### The thickness of a film with (10-10) faces at which CdO (wurtzite) reaches a given band gap

This part of the data set asks at which thickness of a film with (10-10) faces the band gap of CdO (wurtzite) reaches 0.9 eV, within 0.1 eV. The answer comes from calculations with r2SCAN in the unnamed code. The settings covered by the runs are 6.3, 9.4, 12.6 and 15.7 Å. No other settings can be checked with this data.

A first run is made at 12.6 Å. It gives 0.5 eV.

The result lies below the target. To learn which way to go, a second run is made at 6.3 Å, giving 0.9 eV.

That lies close enough to the target of 0.9 eV, so no further runs are needed.